I sought the biaxial strain in the (001) plane at which the mean nearest-neighbour distance of ReMoO6 (P4/nmm) comes to 1.7587 Å with a tolerance of 0.0020 Å, running r2SCAN calculations in the unnamed code at several settings. Calculations are available only at the following settings: -4.5, -3, -1.5 and 0 %.

The first run, at 0 %, gives 1.8072 Å.

It is known that stretching a crystal usually moves its atoms apart. With the current value too high, this points me towards -3 %, where the result is 1.7736 Å.

Drawing a straight line through the two most recent points, I expect the target at about -4.3 %. The nearest setting I can use is -4.5 %, giving 1.7588 Å.

With this result inside the tolerance, no further runs are needed. The search took three runs.